This section determines the pressure that brings the lattice parameter a of CrReS6 (P4/m) to 5.633 Å within 0.010 Å. The calculations use PBE in CP2K. We can run the calculation only at 0, 5, 10 and 20 GPa.

We begin at 0 GPa and obtain 5.891 Å. The value so far is too high. Since pressure usually shortens the lattice parameters, the next run moves to 5 GPa, which gives 5.809 Å.

A straight line through the two latest runs meets the target near 15.7 GPa. The closest setting on offer is 20 GPa. It returns 5.632 Å. With this value inside the tolerance, the search stops. It takes three runs in all.

The table that follows records each of these runs, arranged in the order in which they took place.

| pressure (GPa) | a (Å) |
|---|---|
| 0 | 5.891 |
| 5 | 5.809 |
| 20 | 5.632 |